We searched for the strain along [110] under uniaxial stress that brought the minimum direct gap of Cd5Te4Se (I-4) to 0.51 eV, within 0.01 eV, using PBEsol calculations performed with VASP. The grid of settings comprised 0, +1.5, +3 and +4.5 % only.

The initial setting was +1.5 %, giving 0.55 eV. The result exceeded the target. With only one point available, the direction of change was unknown, and a further run at +4.5 % gave 0.48 eV.

The straight line through the previous two runs crossed the target at about +3.2 %. At +3 %, the setting nearest to this, the value was 0.51 eV. With this result inside the tolerance, the search ended.